This entry tracks a search for the biaxial strain in the (0001) plane that brings the static permittivity of LiTaO3 (R3c) to 36.3, within 0.9, using PBE calculations in VASP. Bear in mind that we can only look at -2.4, -1.2, 0, +1.2 and +2.4 %, since those are the settings for which runs can be done here.

The first run, at 0 %, gives 43.4. The result lies above the target. To learn which way to move, a second run was made at -1.2 %, and it gives 39.6. From the last two runs, a linear estimate places the target at about -2.2 %. At -2.4 %, the closest available setting, the result is 36.6. That is close enough to the target of 36.3, and the search ends.